# Search for a chosen band gap among crystals that contain nitrogen

Calculations with r2SCAN+rVV10 in VASP 6.6.1 search 8 crystals that contain nitrogen for a band gap of 3.2 eV, within 0.1 eV. One candidate is calculated at a time. The geometries come from an earlier relaxation with PBEsol. The mean atomic mass is already available for each candidate. It is shown in the table.

| candidate | mean atomic mass (u) |
|---|---|
| ZrTiN2 (P4/mmm) | 42 |
| ZrTiN2 (Pmmn) | 42 |
| YSc2In2N5 (Cm) | 48 |
| WN (wurtzite) | 99 |
| YSc3InN5 (Cmcm) | 41 |
| HfTiN (Cmmm) | 80 |
| Al6GaBN8 (F-43m) | 22 |
| Ge2SiN4 (Pm) | 33 |

For crystals that contain nitrogen, earlier results link a higher mean atomic mass with a smaller band gap in most cases. The choice of the next candidate followed this rule.

The first candidate is Al6GaBN8. Its band gap is 3.7 eV. This is too high. A crystal with a higher mean atomic mass is next. This is Ge2SiN4, with a mean atomic mass of 33 u. It gives 3.2 eV. This crystal is the one sought. The search needed two runs in total.